# Bulk modulus among crystals that contain silicon

Among 9 crystals that contain silicon, one with a bulk modulus of 128 GPa, within 4 GPa, was sought. Candidates were calculated one after another with PET-OMAD-S, using UPET.

The following table lists the volume per atom of every candidate, as obtained in earlier calculations.

| candidate | structure | volume per atom (Å³) |
|---|---|---|
| LiLaSi | P6_3/mmc | 21.84 |
| SiGePbC | R3m | 19.68 |
| Hf2Si | I4/mcm | 18.22 |
| Zr2Pd12Si3Ge | P-6 | 14.74 |
| HfW3Si4 | Pmm2 | 15.31 |
| TiPdSi2 | Pmc2_1 | 14.46 |
| Nb2SiAs | P6_3/mmc | 17.19 |
| HfPdWSi | Pmmm | 15.60 |
| HfWSiC | R3m | 13.98 |

In earlier results for crystals that contain silicon, those with a larger volume per atom tended to have a lower bulk modulus. Candidates were chosen with this in mind.

The calculation for HfWSiC, the starting candidate, gave 185 GPa. The value lay above the target, so Nb2SiAs, with a larger volume per atom (17.19 Å³), followed. It gave 149 GPa. Drawing a straight line through the previous two results pointed to a volume per atom of about 19.06 Å³. Among those left, SiGePbC (19.68 Å³) was closest. Its result was 78 GPa. The straight line through the last two points reached the target at a volume per atom near 17.93 Å³. The next candidate was therefore Hf2Si, whose volume per atom is 18.22 Å³. It gave 125 GPa. This was the crystal sought, and the search ended after four runs.